We want the share of Al replaced by In at which AlGaO3 (R-3) has a mean nearest-neighbour distance of 1.940 Å, to within 0.006 Å. The runs use PBE in VASP. The available settings are 0, 25, 50, 75 and 100 %. There are no runs at any other setting.

The first calculation, at 100 %, yields 2.012 Å. We started at one end of the settings and landed too high. So the search continues on the only side left, with 50 %, giving 1.953 Å. The last step helped but fell short, so 25 % next. It gives 1.925 Å. Between 25 % and 50 % there is no further setting, and the target of 1.940 Å lies between their results. Neither is close enough. The nearest is 50 % with 1.953 Å, and a straight line through the two results crosses 1.940 Å at about 38 %.

All runs so far, in the sequence in which they were made, are collected below.

| share replaced (%) | mean nearest-neighbour distance (Å) |
|---|---|
| 100 | 2.012 |
| 50 | 1.953 |
| 25 | 1.925 |